One candidate at a time, the band gap of 14 crystals that contain caesium is calculated with PBEsol+D3 in GPAW until one lies within 0.05 eV of 0.62 eV. All calculations start from structures previously relaxed with PBEsol. The following table gives the mean atomic mass of each candidate, which is already known.

| candidate | structure | mean atomic mass (u) |
|---|---|---|
| Cs2PbO3 | Cmc2_1 | 86.84 |
| CsPbBrCl2 | P4/mmm | 98.18 |
| CsKAgBiI5Br | Imm2 | 120.33 |
| CsPbI2Br | P4/mmm | 134.76 |
| CsPbIBrCl | Pmmm | 116.47 |
| Cs2Pb2Br3Cl3 | P-4m2 | 102.63 |
| CsKAgBiI4Br2 | I-4m2 | 115.63 |
| CsKAgBiBr6 | F-43m | 96.83 |
| CsKAgBiI2Br4 | I-4m2 | 106.23 |
| Cs2Pb2Br3Cl3 | Pmmm | 102.63 |
| CsCuH2O2 | C2 | 38.41 |
| CsKAgBiI6 | F-43m | 125.03 |
| Cs2Pb2Br3Cl3 | P4mm | 102.63 |
| Cs2InAgF6 | Fm-3m | 60.25 |

The choice draws on earlier results for crystals that contain caesium: those with a higher mean atomic mass mostly show a smaller band gap.

The search opens with CsCuH2O2, which gives 2.36 eV.

Too high. Next comes CsKAgBiI6, whose mean atomic mass is higher, at 125.03 u, and its result is 0.61 eV.

Thus the crystal being looked for is found after two runs.